The task is to find the pressure at which AuBr (I4_1/amd) has a minimum direct gap of 1.68 eV, to within 0.03 eV. The calculations use PBE+D3 in PySCF. Keep in mind that the structures were not relaxed with the same method: the relaxation was done with PBE. Only 0, 2, 4 and 6 GPa can be chosen as settings for a run.

The starting run at 0 GPa comes out at 1.87 eV.

The first run used a setting at one end of the range, and its value came out too high. That leaves only settings on one side, so the next run uses 2 GPa, which gives 1.66 eV.

Since this lies within the tolerance, we stop here.